This entry records a search over biaxial strain in the (001) plane for BaCo2Bi2O (P4/mmm). The target is a maximum atomic spin moment of 1.35 μB, within 0.01 μB, and each run is a PBEsol calculation in VASP 6.6.1. The crystal structures were relaxed beforehand with PBE, not with the method used here. The available runs cover -2.25, -1.5, -0.75 and 0 % and nothing in between.

At -1.5 % the result is 1.31 μB.
Since the result is too low and one point gives no direction, I add a run at -0.75 %. It gives 1.35 μB.
This result meets the target within the tolerance, and two runs were enough.